The question is which shear strain between [1-100] and [11-20] gives CoPtO2 (R-3m) a mean nearest-neighbour distance of 1.948 Å, within 0.001 Å. It was answered by calculations with BEEF-vdW in VASP 6.6.1. Bear in mind that we can only look at 0, +1.5, +3 and +4.5 %, since those are the settings for which runs can be done here.

The search begins at 0 %, which gives 1.952 Å. The first run sat at one end of the available settings and its value came out too high. That leaves only the settings on one side, so the next run uses +3 %, which gives 1.944 Å. From the last two runs, a linear estimate places the target at about +1.5 %. At +1.5 %, the closest available setting, the result is 1.948 Å. The search is finished: the result lies within the tolerance, reached in three runs.

The table below lists every run described above, in the order in which they were made.

```
strain (%)  mean nearest-neighbour distance (Å)
0                                         1.952
3                                         1.944
1.5                                       1.948
```